Which of 15 crystals that contain scandium has a longitudinal speed of sound of 4.86 km/s, within 0.10 km/s? We calculate the longitudinal speed of sound one candidate at a time with SevenNet-0 in SevenNet. The table below lists the mean atomic mass of each candidate, which is already known.

| candidate | structure | mean atomic mass (u) |
|---|---|---|
| ScNbO4 | Cmmm | 34 |
| Sr2ScNbO6 | P4/mmm | 41 |
| Sc3C2I | P-3m1 | 48 |
| Sc2AlRuO6 | R3 | 31 |
| EuScMn4P4 | P2/m | 54 |
| YSc2N3 | P-3m1 | 37 |
| ScTiBi2O6 | R3 | 61 |
| Sc3C2Cl | P-3m1 | 32 |
| MgScGaO4 | R3m | 29 |
| Sc8AlGaN10 | P-1 | 30 |
| Sc3In2N5 | C2/m | 43 |
| LaScHf2O7 | C2/c | 59 |
| Sc2AlBiO6 | R3 | 42 |
| ScCuW2O8 | P2 | 50 |
| Sc2GaInO6 | R3 | 37 |

Among crystals that contain scandium, a higher mean atomic mass has mostly gone with a lower longitudinal speed of sound in earlier results, and the search uses this as a guide. The first candidate is ScNbO4, with a longitudinal speed of sound of 7.84 km/s. Above target, so we choose a higher mean atomic mass. LaScHf2O7 (59 u) gives 4.84 km/s. Here the search ends, since this is the crystal that was looked for.